# Finding the pressure at which NbPb2BiO6 (Pmm2) reaches a given band gap

To find the pressure that gives NbPb2BiO6 (Pmm2) a band gap of 0.947 eV within 0.020 eV, I ran PBEsol calculations in CP2K. The structures used here were relaxed beforehand with r2SCAN+rVV10. The available settings for runs are 0, 2, 4 and 6 GPa, and no others.

I started at 0 GPa, which gives 1.204 eV. With the first run at the limit of the range giving a value that was too high, every remaining setting lies on one side of it. Next in line was 4 GPa, which gave 0.949 eV. This lies within the tolerance of the target, which ends the search.